Finding the share of Pt replaced by Sn that gives Pt2Se3S (single layer) a chosen lattice parameter a

Here the share of Pt replaced by Sn serves as the setting to be tuned. The goal is a lattice parameter a of 3.7044 Å for Pt2Se3S (single layer), within 0.0060 Å, as calculated with PET-OMat-S in UPET 0.3.1. The available runs cover the settings 0, 25, 50, 75 and 100 %. No other setting can be run.

The initial setting is 100 %. It gives 3.8280 Å. The first run was made at an extreme setting. Its result was too high. This left only the settings on one side as candidates. The next choice was 50 %, which gave 3.7611 Å. The last two runs suggest, by a linear estimate, a setting of about 8 %. The closest available one is 0 %. It gives 3.7048 Å. The result meets the target of 3.7044 Å within the tolerance. No further run is needed, and the search ends after three runs.